The question was which of 12 crystals of space group P3m1 had a Debye temperature of 675.76 K, within 20.00 K. It was answered by PBEsol calculations in the unnamed code, one candidate after another.

Before the search, the volume per atom of each candidate was already known from earlier calculations:

```
candidate  volume per atom (Å³)
AlIn3P3N                  21.49
AlIn5N6                   14.63
Ti3VAl2N2                 12.48
GaInN2                    13.39
Zr2HfC2N                  12.30
Ga5InSb6                  29.54
AlNiCu                    11.96
HfWCN                     11.01
ZrNb2CN2                  11.14
VWCN                       9.43
MoSi2C3                   11.09
V2WCN2                     9.09
```

In earlier results for crystals of space group P3m1, those with a larger volume per atom mostly had a lower Debye temperature, and this trend guided the search.

The search began with AlNiCu, whose Debye temperature came out as 427.92 K. The result was below the target, and the next candidate was chosen with a smaller volume per atom. This was V2WCN2 (9.09 Å³), which gave 819.18 K. A linear estimate from the last two results placed the target near a volume per atom of 10.14 Å³. The closest remaining candidate was VWCN, at 9.43 Å³, which gave 755.91 K. This was too high, so a crystal with a larger volume per atom came next: ZrNb2CN2, with a volume per atom of 11.14 Å³. It gave 688.35 K. This crystal met the target of 675.76 K and was therefore the one sought.